### GaAlN2 (P4/mmm): setting the lattice thermal conductivity at 300 K by strain along [001] under uniaxial stress

Goal: find the strain along [001] under uniaxial stress at which GaAlN2 (P4/mmm) has a lattice thermal conductivity at 300 K of 25.17 W/(m K) within 0.02 W/(m K), using PBEsol calculations in VASP 6.6.1. Sampling is restricted to -3, -2, -1 and 0 %, with nothing in between.

At 0 %, the first run gives 25.48 W/(m K). Too high: that was the outcome of the first run, made at the end of the available range. With the search now confined to one side, −2 % is tried next and gives 25.12 W/(m K). Between −2 % and 0 % the target is crossed. A run at −1 %, in between, gives 25.17 W/(m K). The target of 25.17 W/(m K) is met within the tolerance, and the search is complete after three runs.